The task is to find, among 10 crystals of space group Pm, a crystal whose mean nearest-neighbour distance is 1.7545 Å within 0.0200 Å. Each candidate is calculated in turn with PET-OMat-S+D3(BJ), using UPET. For all candidates, the mean atomic mass is known in advance:

| candidate | mean atomic mass (u) |
|---|---|
| In4TeSe2S | 97.11 |
| AlGa2BP4 | 37.64 |
| ZrHfSn2S8 | 63.63 |
| Bi3SbTe6 | 151.43 |
| In4SbAsP2 | 89.74 |
| Si2GeN4 | 26.40 |
| Bi4SeS3Cl4 | 96.07 |
| AlGaInAs3 | 72.72 |
| Hg4SeS3 | 122.19 |
| WMoTe2Se2 | 115.49 |

Among crystals of space group Pm, a higher mean atomic mass mostly goes with a larger mean nearest-neighbour distance, as earlier results show. The search uses this to pick candidates.

For the first candidate, In4TeSe2S, the result is 2.6432 Å. Above the target: the next choice is AlGa2BP4, with a lower mean atomic mass of 37.64 u, giving 2.1660 Å. This is too high, so the next candidate has a lower mean atomic mass: Si2GeN4, at 26.40 u. It gives 1.7482 Å. The match is within the tolerance, so the search over crystals is complete.